For AlAs (zinc blende), the electron affinity should reach 4.60 eV, give or take 0.02 eV. The setting varied is the thickness of a film with (110) faces, and each run uses PBEsol in VASP 6.6.1. Runs are available only at the following settings: 6, 10, 14.1 and 18.1 Å.

At 6 Å, the starting point, the result is 5.15 eV. A first run at the edge of the range gave too high a value. There is nothing further out to try, so the search moves inward to 14.1 Å, which yields 4.61 eV. That is within the tolerance, so the search ends here.